Out of 15 crystals of space group R3m that contain nitrogen, which has a mean nearest-neighbour distance of 2.1111 Å, within 0.0100 Å? I computed candidates one after another with PET-OMat-S in UPET 0.3.1.

For all candidates the mean atomic mass is known already:

```
candidate,mean atomic mass (u)
Sc2Ga2InN5,41.4
HfTi4CN4,43.8
Nb4WCN4,62.4
GaB4PN4,20.0
TiTa2Nb2N5,66.6
HfTiCN,63.1
Y3Sc3GaN7,40.7
ScAl2GaN4,28.1
Ti4AlCN4,28.6
Al2In3As4N,71.2
Y3Sc2Al2N7,36.3
TaWN,126.3
ZnCdIN,79.7
YSc3InN5,40.9
Ga2In2As3N,76.0
```

Going by past results for crystals of space group R3m that contain nitrogen, those with a higher mean atomic mass mostly show a larger mean nearest-neighbour distance, and the candidate is chosen accordingly.

I started with Al2In3As4N. Its mean nearest-neighbour distance comes out as 2.4386 Å.

Since the value is too high, the next candidate is Ti4AlCN4, whose mean atomic mass is lower (28.6 u). Result: 2.1130 Å.

It matches 2.1111 Å, which ends the search after two runs.